The problem is to find which of 9 crystals that contain copper has a formation energy of −0.28 eV/atom, within 0.07 eV/atom. The formation energy is calculated with SevenNet-0 in SevenNet 0.13.0, for one candidate at a time.

The known values of the mean atomic mass for the candidates are given in the following table.

| candidate | mean atomic mass (u) |
|---|---|
| Cu4I3Cl (P-43m) | 84 |
| YCu3S3 (R-3) | 54 |
| CuAsS (Pnma) | 57 |
| Cu2SnF6 (P-31m) | 40 |
| Cu3As (Pm-3n) | 66 |
| LaCuO2 (P6_3/mmc) | 59 |
| NiCu2Ag (I4/mmm) | 73 |
| AlGaCu2O4 (Pc) | 36 |
| InNiCuAg (Pmmm) | 86 |

Among crystals that contain copper, a higher mean atomic mass has mostly gone together with a higher formation energy in earlier results. We use this tendency to choose among the candidates.

1. The search starts at LaCuO2, whose calculated formation energy is −2.37 eV/atom.
2. Since the value is too low, the next candidate should have a higher mean atomic mass. We choose InNiCuAg (86 u), which gives 0.02 eV/atom.
3. A straight line through the last two results puts the target at a mean atomic mass of about 83 u. Of the remaining candidates, Cu4I3Cl comes nearest (84 u), and it gives −0.30 eV/atom.

This meets the requirement, and the search is complete after three runs.